The question is which of these 12 crystals that contain niobium has a density of states near the Fermi level of 0.60 states/eV per atom, within 0.02 states/eV per atom. The density of states near the Fermi level is calculated with r2SCAN in VASP 6.6.1, one candidate at a time. The mean nearest-neighbour distance of each candidate is already known from earlier calculations:

| candidate | mean nearest-neighbour distance (Å) |
|---|---|
| HfTaNb2C4 (Cmmm) | 2.2430 |
| ZrNbSnPbO6 (Imm2) | 2.0777 |
| Ta2NbW3 (Cmmm) | 2.7804 |
| TiNbAl6 (C2/m) | 2.6992 |
| NbAg (CsCl type) | 2.8504 |
| NbAlRu2 (P4/mmm) | 2.6622 |
| Nb2AlC (R-3m) | 2.3603 |
| ZrNbW2N4 (Pmm2) | 2.1774 |
| Nb4W5 (P-3m1) | 2.7478 |
| Ta2NbP3 (P-3m1) | 2.5175 |
| TaNb2P3 (Cm) | 2.5372 |
| TaNb2N3 (Immm) | 2.1736 |

In earlier results for crystals that contain niobium, the mean nearest-neighbour distance and the density of states near the Fermi level mostly rise together. A larger mean nearest-neighbour distance therefore points to a higher density of states near the Fermi level, and that guides the choice.

I started with TaNb2N3 and got a density of states near the Fermi level of 0.45 states/eV per atom. That is too low, so the next pick has a larger mean nearest-neighbour distance: Nb2AlC, with 2.3603 Å. It gives 0.56 states/eV per atom. The straight line through the two most recent results crosses the target at a mean nearest-neighbour distance of about 2.4282 Å. Ta2NbP3, at 2.5175 Å, is the closest candidate left and gives 0.60 states/eV per atom. This is close enough to 0.60 states/eV per atom, and the search ends here after three runs.